### Selecting from crystals of space group P3m1 a crystal of given mean nearest-neighbour distance

This section follows a search among 11 crystals of space group P3m1 for a mean nearest-neighbour distance of 2.41 Å, within 0.02 Å, in which the candidates are calculated one at a time with PBEsol in VASP 6.6.1. The mean atomic mass is already known for every candidate and is listed in the table below.

\begin{tabular}{lr}
\hline
candidate & mean atomic mass (u) \\
\hline
ZrHfSO & 79.4 \\
GaSbN2 & 54.9 \\
AgGaS2 & 60.4 \\
Ti2Nb3CrN6 & 42.5 \\
CuIrSbAs & 113.1 \\
Ni5Pt3Si2Ge2 & 90.0 \\
InNi3CuAg & 77.1 \\
Zn2Cd2Te2SeS & 90.2 \\
CoCu3Pt2 & 106.6 \\
Ga3In4BSb8 & 103.3 \\
CoNi4Cu2Pt & 77.0 \\
\hline
\end{tabular}

For crystals of space group P3m1, earlier results suggest a simple guide: a higher mean atomic mass usually comes with a larger mean nearest-neighbour distance. The choice of candidates follows this rule. For the first candidate, InNi3CuAg, the mean nearest-neighbour distance is found to be 2.52 Å. Since the result exceeds the target, we turn to a lower mean atomic mass and take AgGaS2, with 60.4 u, which gives 2.42 Å. With this value inside the tolerance, the crystal in question has been found.